Among 14 crystals of space group Cm that contain tellurium, we look for one whose formation energy is −0.49 eV/atom, to within 0.03 eV/atom. Each candidate is calculated in turn with PET-OMAD-S, using UPET. Previous calculations provide the mean nearest-neighbour distance for all candidates. They are shown in the table that follows.

```
candidate     mean nearest-neighbour distance (Å)
Mg4Zn2Te3S3                                  2.47
Cd4Te3Se                                     2.73
Zn6TeS5                                      2.34
GeSn2Te3Se                                   2.82
ZnCd3Hg4Te8                                  2.77
Ca2Ge2Te3Se3                                 2.74
ScNbSi2Te8                                   2.69
MgCd3Te4                                     2.80
Zn4TeSe2S                                    2.40
Cd3Te2Se                                     2.72
TiSn3Te3SeS4                                 2.60
Ge2Bi2Te5                                    2.87
CdPbTe2                                      3.06
Mg4Te3S                                      2.62
```

Within crystals of space group Cm that contain tellurium, earlier results show a larger mean nearest-neighbour distance mostly paired with a higher formation energy, and this is what guides the choice here. The search starts with ZnCd3Hg4Te8. Its formation energy is −0.25 eV/atom. Since the value is too high, the next candidate is TiSn3Te3SeS4, with a smaller mean nearest-neighbour distance of 2.60 Å. Its result is −0.47 eV/atom. This crystal satisfies the search, which ends here after two runs.